Here we go through 10 crystals that contain phosphorus, calculating the Young's modulus of one at a time with PET-OMAD-S in UPET 0.3.1, until one reaches 156.99 GPa within 7.00 GPa. From earlier calculations, the candidates have the following volumes per atom.

```
candidate           volume per atom (Å³)
In7Sb3As3P (Imm2)                 30.414
Mg2Be4PN3 (Cm)                     9.513
NbVAsP (Imm2)                     15.083
In5SbAs2P2 (R3m)                  28.240
Sc4SbP3 (Pm-3m)                   19.782
Mg2CdPCl3 (P4/mmm)                20.941
CuPN2 (I-42d)                      9.449
Ga2BP3 (Cc)                       16.709
In4AsP3 (I-42m)                   26.080
Rb3Lu2P3 (R-3m)                   38.789
```

In earlier results for crystals that contain phosphorus, a larger volume per atom usually came with a lower Young's modulus. The search makes use of this. Our first choice is Sc4SbP3, with a result of 130.02 GPa. This is too low, so we go to a crystal with a smaller volume per atom: Ga2BP3, whose volume per atom is 16.709 Å³. It gives 158.04 GPa. This crystal is the one we were looking for.